**SiSnC2 (P-4m2): band gap as controlled by biaxial strain in the (001) plane**

The aim is to find the biaxial strain in the (001) plane at which SiSnC2 (P-4m2) has a band gap of 1.324 eV (tolerance 0.010 eV). Calculations were run with PBE in FLEUR. The available settings are limited to 0, +0.8, +1.6 and +2.4 %.

The first run, at 0 %, gives 1.141 eV.

An undershoot at the very first run, which used the outermost setting, leaves a single direction open. Moving one step in that direction, to +0.8 %, gives 1.213 eV.

A straight line through the last two runs reaches the target at about +2.03 %. The nearest available setting is +2.4 %, which gives 1.357 eV.

Since the results at +0.8 % and +2.4 % bracket the target, the next run is at +1.6 %, which gives 1.284 eV.

The settings +1.6 % and +2.4 % are adjacent, and their results bracket 1.324 eV. Neither is close enough, so no setting is accepted. The nearest result is 1.357 eV, from +2.4 %, and a straight line between the two points crosses the target at about +2.04 %.